Films with (100) faces that contain oxygen: search for a crystal with the required ionisation energy

The task was to find which of 12 films with (100) faces that contain oxygen has an ionisation energy of 6.55 eV, within 0.20 eV. The ionisation energy was calculated for one candidate at a time with PBE in Quantum ESPRESSO 7.5. Previously calculated mean nearest-neighbour distances of the candidates are listed below.

```
candidate,crystal structure,film,mean nearest-neighbour distance (Å)
LaCuSO(100),P4/nmm,4.0 Å,2.29
HfSnO4(100),P-42_1m,4.8 Å,1.99
Mg5ZnO6(100),C2/m,4.5 Å,2.08
LaCuSeO(100),P4/nmm,8.1 Å,2.35
ScGaO3(100),C2/m,19.0 Å,1.91
PbSbBrO2(100),I4mm,3.9 Å,2.32
HfO2(100),P4_2/nmc,3.6 Å,2.00
Mg3Zn2O5(100),C2/m,17.5 Å,2.06
TiSnO4(100),Cmmm,10.0 Å,1.95
BaSrZr2O6(100),I-42m,8.8 Å,2.15
TiO2(100),P4_2/mnm,4.6 Å,1.82
CaZrO3(100),Pnma,8.7 Å,2.09
```

For films with (100) faces that contain oxygen, earlier results indicated that the ionisation energy was mostly lower where the mean nearest-neighbour distance was larger. The search made use of this.

A first calculation for CaZrO3(100) returned 6.01 eV. To bring the value up, a smaller mean nearest-neighbour distance was needed. Mg3Zn2O5(100), at 2.06 Å, was calculated and returned 4.26 eV. For Mg3Zn2O5(100), the value went the wrong way despite the mean nearest-neighbour distance. Other factors evidently played a part, and the search went on. Since the value fell short of the target, TiO2(100) was chosen for its smaller mean nearest-neighbour distance of 1.82 Å. The result was 7.96 eV. By linear estimate, the target corresponded to a mean nearest-neighbour distance of about 1.91 Å. ScGaO3(100) was the closest remaining match at 1.91 Å and gave 6.45 eV. This crystal satisfied the criterion, and the search was closed.